**Matching a wanted maximum zone-centre phonon frequency without LO shift within a set of crystals of space group R-3m that contain tin**

The question is which of 9 crystals of space group R-3m that contain tin has a maximum zone-centre phonon frequency without LO shift of 455 cm⁻¹, within 20 cm⁻¹. We calculate the maximum zone-centre phonon frequency without LO shift one candidate at a time, with r2SCAN in VASP.

We already know the mean atomic mass of all candidates, as follows.

```
candidate  mean atomic mass (u)
SnPbTe2                  145.28
K2Sn2O3                   51.94
PbSnS2                    97.51
Si3Sn                     50.74
SnCN2                     39.68
SiSn                      73.40
Sn2TeSe                  111.00
SrSn2As2                  94.98
SnPbSe2                  120.96
```

For crystals of space group R-3m that contain tin, earlier results suggest that where the mean atomic mass is higher, the maximum zone-centre phonon frequency without LO shift is mostly lower. That points us toward the next candidate. We start with SnPbTe2, which gives 109 cm⁻¹. Since the value is too low, we pick a candidate with a lower mean atomic mass. That is SnPbSe2, at 120.96 u, which yields 142 cm⁻¹. The result falls short of the target. Next comes PbSnS2, with a lower mean atomic mass of 97.51 u, and it gives 229 cm⁻¹. Too low. The next candidate, SiSn, has a lower mean atomic mass of 73.40 u and gives 451 cm⁻¹. The search is complete after four runs, since this crystal meets the requirement.